### Finding a target lattice parameter a among crystals of space group P-6 that contain nitrogen

Using PBE in the unnamed plane-wave code, we calculate the lattice parameter a of 14 crystals of space group P-6 that contain nitrogen one by one until one reaches 8.57 Å, within 0.04 Å. Before the search begins, the mean atomic mass is already available for every candidate, as shown below.

| candidate | mean atomic mass (u) |
|---|---|
| Zr3Si3N8 | 33.57 |
| BaSr3H6Se12N2 | 57.58 |
| Si3Ge3N8 | 29.59 |
| Sc3V3N8 | 28.55 |
| Zr3Sn3N8 | 52.99 |
| Sr6AlGaN6 | 50.46 |
| Ti3Sn3N8 | 43.70 |
| Hf3Sn3N8 | 71.69 |
| V3Al3N8 | 24.70 |
| V3Ga3N8 | 33.86 |
| Ge3Sn3N8 | 49.01 |
| Ti3Si3N8 | 24.28 |
| Hf3Si3N8 | 52.27 |
| V3In3N8 | 43.52 |

To choose among the candidates, we use what earlier results for crystals of space group P-6 that contain nitrogen show: a higher mean atomic mass mostly comes with a larger lattice parameter a.

The first candidate is V3Al3N8, with a lattice parameter a of 8.08 Å. Since the result lies below the target, we turn to a crystal with a higher mean atomic mass. This is V3In3N8, at 43.52 u, and it gives 8.66 Å. That is too high, so the next candidate has a lower mean atomic mass: V3Ga3N8, with 33.86 u. It gives 8.22 Å. After three runs, the search ends without a match. The results so far and the rule that guided the search place the wanted crystal at a mean atomic mass between 33.86 u and 43.52 u, yet none of the untried candidates falls in that range. The closest result was that of V3In3N8, at 8.66 Å.